The target was a uniaxial stress of 4.017 GPa for TaNb3AsP3 (Pmm2), with a tolerance of 0.400 GPa, and the setting to find was the strain along [100] under uniaxial stress. All runs used MACE-MPA-0 in MACE 0.3.16. Runs were possible at -1.5, -0.75, +0.75 and +1.5 % and at no other settings.

At -1.5 %, the first result was -4.224 GPa. With the result too low, I used the fact that more stretching needs more tensile stress to pick the side of the next step. +0.75 % gave 2.038 GPa. From a linear estimate based on the last two runs, the target lay at about +1.46 %. I used +1.5 %, the nearest setting available, and got 3.972 GPa. At +1.5 % the result was 3.972 GPa, which met the target of 4.017 GPa. That made three runs altogether.